Goal: a lattice parameter c of 7.93 Å for AlGa2In3N6 (Cm), within 0.01 Å, set by pressure. All runs are rev-vdW-DF2 calculations in CP2K 2026.2. Only the following settings are available for runs: 0, 4, 8 and 12 GPa.

A first calculation at 0 GPa yields 8.10 Å. Pressure usually shortens the lattice parameters. As the value is too high, 4 GPa is the next setting to try. It gives 8.03 Å. The last two runs, joined by a straight line, meet the target at roughly 9.7 GPa. The next run is at 8 GPa: 7.98 Å. A linear estimate from the last two runs puts the target at about 12.0 GPa. The run at 12 GPa, the closest setting, gives 7.93 Å. The target is met within the tolerance, which ends the search.